# The lattice parameter c of BaAl2PbO6 (R32) as a function of pressure

The aim here is to find the pressure that gives BaAl2PbO6 (R32) a lattice parameter c of 13.201 Å, within 0.020 Å. I ran the calculations with PBE in VASP 6.6.1. The settings are limited to 0, 3, 6 and 12 GPa, so any run has to use one of them.

The search began at 6 GPa, with a result of 13.368 Å.

The current value is too high. Pressure usually shortens the lattice parameters, so I chose 12 GPa as the next setting. It gave 13.196 Å.

Since this lies within the tolerance, no further runs were needed. The search took two runs in total.